## Determination of the pressure that yields a target Grüneisen parameter in TaC (rock salt)

At which pressure does the Grüneisen parameter of TaC (rock salt) attain 1.950, within a tolerance of 0.005? This question is addressed by PBEsol calculations in Quantum ESPRESSO 7.5. Calculations could be carried out only at 0, 2, 4, 6 and 8 GPa.

An initial calculation at 0 GPa yields 1.976.

A result that is too high at the outermost setting leaves only one direction open. The subsequent run therefore used 2 GPa, for which the value was 1.948.

This falls within the tolerance, and the search is accordingly concluded.

Between the runs, a value of exactly 1.950 is expected near 1.86 GPa.